Finding the biaxial strain in the (0001) plane that gives AlB2PN2 (P3m1) a chosen density

This example asks at which biaxial strain in the (0001) plane the density of AlB2PN2 (P3m1) equals 3.17 g/cm³, to within 0.01 g/cm³. We answer it by calculations in VASP 6.6.1 with PBEsol. Calculations are available only at the following settings: -1.5, -0.75, 0, +0.75 and +1.5 %.

We start at +1.5 % and obtain 3.06 g/cm³.

The value so far is too low. Since stretching a crystal usually lowers its density, the next setting should lie on the side this indicates, so we try 0 %. It gives 3.13 g/cm³.

If we draw a straight line through the last two results, it meets the target near -0.86 %. We run at -0.75 %, the closest setting available, and obtain 3.17 g/cm³.

The search therefore ends after three runs, since the result is within the tolerance.